**C (R-3m): adjusting the pressure to match a given density**

Let us find the pressure at which C (R-3m) reaches a density of 2.266 g/cm³, to within 0.009 g/cm³. We try settings one at a time, calculating each with VASP at the rev-vdW-DF2 level. Only the settings 0, 1, 2, 3 and 4 GPa are open to us, so we work with these.

As a starting point we take 2 GPa, which gives 2.315 g/cm³.

So far the result is too high. Here it helps that pressure raises the density. Following that, we move to 1 GPa, which gives 2.269 g/cm³. The result falls within the tolerance, so the search is finished after two runs.